Using SIESTA 5.4.2 and revPBE, the effective hole mass is calculated for candidates from a set of 11 crystals of three elements, one at a time, until a value within 0.06 mₑ of 0.28 mₑ is found. Prior to these calculations, all structures were relaxed with PBEsol. The band gap of each candidate, known from earlier calculations, is listed below.

\begin{tabular}{lrr}
\hline
candidate & structure & band gap (eV) \\
\hline
Ge3Sn3N8 & R-3m & 0.58 \\
Si14GeSn & Amm2 & 0.46 \\
NaCaI3 & Pnma & 3.68 \\
MgTa2O6 & P4\_2/mnm & 2.89 \\
Al3BiO6 & R3 & 2.72 \\
B2SbP & R3m & 0.43 \\
Ga6AsP5 & P-4m2 & 1.59 \\
RbCaI3 & Pnma & 3.66 \\
CsCaI3 & Pnma & 3.74 \\
Mg4CdS5 & R3m & 2.65 \\
Sc3In2N5 & I4/mmm & 0.51 \\
\hline
\end{tabular}

For crystals of three elements, earlier results indicate that band gap and effective hole mass mostly rise together: a larger band gap goes with a larger effective hole mass. This relation is used to select candidates.

1. The search begins with CsCaI3, which gives 0.92 mₑ.
2. Above target. Selecting a smaller band gap: Al3BiO6, band gap 2.72 eV, result 1.69 mₑ.
3. Contrary to the guiding assumption, Al3BiO6 gives a value further from the target. Band gap alone does not account for the result. Further candidates are calculated. To lower the result, B2SbP is chosen, whose band gap is smaller (0.43 eV). Its value is 0.26 mₑ.

This is the crystal that was looked for. No further candidates are examined.